The aim is to identify which of 14 crystals of four elements has a band gap on the k-point mesh of 1.5 eV, within 0.1 eV. The band gap on the k-point mesh is calculated for one candidate at a time, using PBE+U in VASP. Zero stands for any gap under 0.1 eV.

For all candidates, the formation energy has already been calculated. The values are collected below.

```json
[
  {"candidate": "K2Ni2Bi2O7 (P-3m1)", "formation energy (eV/atom)": -1.36},
  {"candidate": "Ca2NiB6O12 (R-3)", "formation energy (eV/atom)": -2.83},
  {"candidate": "La5CoOs3O16 (P-1)", "formation energy (eV/atom)": -2.74},
  {"candidate": "SrNi2B2O6 (I4/mcm)", "formation energy (eV/atom)": -2.33},
  {"candidate": "Li4Al3FeO8 (R-3m)", "formation energy (eV/atom)": -2.79},
  {"candidate": "CsFeRhF6 (Imma)", "formation energy (eV/atom)": -2.46},
  {"candidate": "SrMnGaF7 (C2)", "formation energy (eV/atom)": -3.32},
  {"candidate": "CsFeS2O8 (P-3m1)", "formation energy (eV/atom)": -1.99},
  {"candidate": "CsYV2O7 (Pmc2_1)", "formation energy (eV/atom)": -2.75},
  {"candidate": "EuBClF4 (Pmn2_1)", "formation energy (eV/atom)": -3.38},
  {"candidate": "FeCoTe3O8 (C2)", "formation energy (eV/atom)": -1.53},
  {"candidate": "CsCrSiO4 (Pnma)", "formation energy (eV/atom)": -2.56},
  {"candidate": "Na4CoAgO4 (Pmn2_1)", "formation energy (eV/atom)": -1.34},
  {"candidate": "Na3LuV2O8 (P2_1/c)", "formation energy (eV/atom)": -2.71}
]
```

Among crystals of four elements, a higher formation energy has mostly been found together with a smaller band gap on the k-point mesh in earlier results, and the search is directed accordingly.

Starting with EuBClF4, the result obtained is 4.0 eV.

This is too high, so a crystal with a higher formation energy is chosen next: CsFeS2O8, with a formation energy of -1.99 eV/atom. It gives 2.0 eV.

On a linear estimate from the last two results, the target corresponds to a formation energy of about -1.64 eV/atom. The candidate nearest to this is FeCoTe3O8, at -1.53 eV/atom, and the calculation gives 2.6 eV.

For FeCoTe3O8, the value departs from the target rather than approaching it. This indicates that other factors besides the formation energy play a role. The search goes on. As the result is too high, a candidate with a higher formation energy is taken next. For Na4CoAgO4 (-1.34 eV/atom), the calculation gives 1.5 eV.

This crystal meets the criterion, and no further candidates need to be examined.